To determine the strain along [001] under uniaxial stress that gives Al3BP2N2 (P-4m2) an elastic constant C33 of 212.08 GPa (within 0.60 GPa), I performed calculations with PBEsol in Quantum ESPRESSO. Calculations are available only at the following settings: 0, +0.8, +1.6 and +2.4 %.

A first calculation at +2.4 % yields 224.10 GPa. I began at one end of the range of settings, and the result there was too high. All remaining candidates lie on the opposite side, so the second run uses +1.6 %. It gives 220.57 GPa. From the last two runs, a linear estimate puts the target at roughly -0.32 %. At 0 %, the nearest available setting, the result is 211.94 GPa. With this result inside the tolerance, no further runs are needed. The search took three runs.